At which biaxial strain in the (001) plane does the strain normal to the plane of Ta2NbWO8 (Imm2) reach 1.6 %, within 0.2 %? Calculations with PET-MAD-S 1.6 in UPET 0.3.1 answer this. Calculations are available only at -1.6, -0.8, +0.8 and +1.6 %.

A first calculation at -0.8 % yields 0.8 %.

The result so far was too low. Since a crystal that is stretched in a plane usually gets thinner across it, the next run used -1.6 %. It gave 1.6 %. This is within the tolerance, and the search ended.